Here the task is to find the biaxial strain in the (001) plane that brings the band gap of V2Zn2O7 (C2/m) to 3.768 eV, with a tolerance of 0.010 eV. The runs are done with HSE06 in VASP. Keep in mind that the only settings I am able to compute are -4.5, -3, -1.5 and 0 %.

I begin at −4.5 %, which gives 3.682 eV. My first run used a setting at one end of the range, and the value came out too low. That leaves settings on one side only, so I try −3 % next, which gives 3.772 eV. That is within the tolerance, so I stop here.